The share of Mo replaced by Nb is varied until the lattice parameter b of TiMo7 (Cmmm) equals 8.850 Å to within 0.002 Å. Each run is a calculation with PET-OMAD-S in UPET. Runs can be carried out at 0, 3.57, 7.14 and 14.29 % only.

At 0 %, the starting point, the calculation returns 8.836 Å. With the first run placed at the limit of the range and its value below the target, the choice of direction is fixed. The workflow proceeds to 3.57 %, for which the result is 8.844 Å. A straight line through the last two runs reaches the target at about 6.2 %. The nearest available setting is 7.14 %, which gives 8.850 Å. This result is within the tolerance, and the search ends after three runs.